**Cd5SeS4 (Imm2): finding the share of Cd replaced by Zn that gives a chosen transverse speed of sound**

For Cd5SeS4 (Imm2) I wanted the share of Cd replaced by Zn at which the transverse speed of sound reaches 1.922 km/s, within 0.040 km/s. I searched for it with PET-MAD-S 1.6 calculations in UPET 0.3.1. The settings are limited to 20, 60, 80 and 100 %, so any run has to use one of them.

At 100 %, the first run gave 2.758 km/s.
Starting from the extreme setting gave a result above the target, so there was only one direction left to go. I moved to 60 %, and the result was 2.305 km/s.
Drawing a straight line through the last two results, I expected the target near 26 %. The closest setting I could use was 20 %, which gave 1.929 km/s.
Since this lies within the tolerance, no further runs were needed. The search took three runs in total.